**Finding a crystal with a chosen elastic constant C33 among crystals of space group P-3m1 that contain indium**

We want to find, among 9 crystals of space group P-3m1 that contain indium, a crystal with an elastic constant C33 of 92 GPa, allowing 10 GPa either way. The elastic constant C33 is calculated one candidate after another with PET-OMAD-S in UPET.

We start from what earlier calculations have already established, namely the mean nearest-neighbour distance of each candidate, given in the table that follows.

| candidate | mean nearest-neighbour distance (Å) |
|---|---|
| InCu2Au | 2.6708 |
| Al2In | 2.8833 |
| KInBr2 | 3.2673 |
| ScAlInN3 | 2.1743 |
| AlIn2As3 | 2.7211 |
| YScInN3 | 2.3097 |
| ScIn2N3 | 2.2829 |
| InAg2Au | 2.8750 |
| ScGaInN3 | 2.2082 |

Earlier results for crystals of space group P-3m1 that contain indium show that mean nearest-neighbour distance and elastic constant C33 mostly move in opposite directions, so that a larger mean nearest-neighbour distance tends to go with a smaller value of elastic constant C33. We use this to guide the choice among the candidates.

The search opens with ScAlInN3, whose elastic constant C33 is 440 GPa. This is too high, so we turn to a crystal with a larger mean nearest-neighbour distance: Al2In, whose mean nearest-neighbour distance is 2.8833 Å. It gives 88 GPa. We have therefore found the crystal we were looking for, after two runs in total.